Task: among 15 crystals that contain germanium, find one with an elastic constant C12 of 58.4 GPa ± 5.0 GPa. Candidates are calculated one by one with GFN1-xTB in tblite.

The table below lists the volume per atom for each candidate, as obtained in earlier calculations.

| candidate | volume per atom (Å³) |
|---|---|
| Ge7Sn5 (P3) | 27.4 |
| Ge4C (I-4m2) | 19.2 |
| GeSnC8 (R3m) | 8.4 |
| Ge3C (P6_3mc) | 18.6 |
| Si6GeSn (R3m) | 23.2 |
| NbSi3Ge3C (R3m) | 18.8 |
| Si4Ge5Sn (R3m) | 24.0 |
| Ge2C (Fd-3m) | 15.2 |
| Si4GePbN8 (F-43m) | 10.1 |
| Si3Ge4Sn (P-43m) | 24.1 |
| Ge4Sn5Pb (R3m) | 30.6 |
| Si6GeSn5 (P3m1) | 26.5 |
| ZrSi4GeN8 (I-4) | 11.2 |
| GeC (wurtzite) | 12.4 |
| Ge5C3 (P-43m) | 15.3 |

Previous results show that, for crystals that contain germanium, the volumes per atom and elastic constants C12 mostly move in opposite directions: a larger volume per atom goes with a lower elastic constant C12. The choice was made accordingly.

Ge3C is calculated first: 81.2 GPa.

Above target, hence a candidate with a larger volume per atom: Si6GeSn (volume per atom 23.2 Å³) gives 60.9 GPa.

This result meets the target of 58.4 GPa, so the crystal sought has been found, after two runs.